I want to find, among 13 crystals that contain rubidium, one with a minimum direct gap of 6.817 eV, within 0.200 eV. I compute the candidates one after another with LAK in VASP 6.6.1. Before these calculations, I had relaxed the crystal structures with PBE. I use the known mean atomic mass of each candidate, given in this table:

```
candidate,structure,mean atomic mass (u)
CsRbSn2Br6,P4/mmm,93.5
Rb2Ge2I3Cl3,Pmmm,80.3
RbLiTa2O6,R32,55.0
Rb2Pd3Se4,Fddd,89.6
RbLiCu2Te2,P-3m1,79.1
RbAsF6,R-3,34.3
RbTlF4,P4/mbm,61.0
RbAu2Br3,Cmcm,119.9
RbBF4,P4/mbm,28.7
RbNaTa2O6,P4/mmm,56.6
RbIO4,F-43m,46.1
Rb2Pd3Te4,Fddd,111.2
CsRbSn2I6,P4/mmm,121.7
```

In earlier results for crystals that contain rubidium, the ones with a higher mean atomic mass have mostly shown a smaller minimum direct gap. This guides which candidate I try next. I start with RbLiCu2Te2. Its minimum direct gap comes out as 1.166 eV. The last value is too low. I continue with RbBF4, whose mean atomic mass of 28.7 u is lower, and get 6.910 eV. With this crystal the target is met, and I end the search after two runs.